# Looking through crystals that contain fluorine for the right minimum direct gap

Using VASP with PBE, I went through 15 crystals that contain fluorine one at a time to find one with a minimum direct gap of 2.0 eV, within 0.2 eV.

Earlier calculations give the formation energy of every candidate, listed below.

| candidate | structure | formation energy (eV/atom) |
|---|---|---|
| LuYSe2F2 | R-3m | -2.8471 |
| RbCdF3 | cubic perovskite | -2.4418 |
| BaCaCl2F2 | R-3m | -2.9294 |
| LiYF4 | R-3m | -3.6178 |
| Sn3PO4F3 | R3 | -2.0482 |
| Na2ScTe2F | Cmmm | -1.5256 |
| BaSrF4 | Pmn2_1 | -3.8462 |
| Sr3PbF8 | Pm-3m | -3.5550 |
| Cs3Br2F | P-6m2 | -2.0515 |
| PBrF4 | P4/nmm | -1.8909 |
| Cs3AlF6 | Fm-3m | -3.1360 |
| LuCuPF | R3m | -1.7029 |
| InHF2 | P4/mmm | -1.5590 |
| Tl12Br8NF | P4/m | -0.7316 |
| KNaTiF6 | F-43m | -3.2375 |

The choice leans on earlier results for crystals that contain fluorine, where a higher formation energy has mostly meant a smaller minimum direct gap. Na2ScTe2F goes first and comes out at 0.7 eV. That's too low, so next is a crystal with a lower formation energy: Cs3Br2F, at -2.0515 eV/atom. It gives 4.2 eV. A straight line through the last two results puts the target at a formation energy of about -1.7209 eV/atom. Among the remaining candidates, LuCuPF comes nearest, at -1.7029 eV/atom. It gives 0.5 eV. A linear estimate from the two most recent results suggests a formation energy of approximately -1.8442 eV/atom. The nearest remaining candidate is PBrF4, with -1.8909 eV/atom, which yields 2.1 eV. That is the one. Finished after four runs.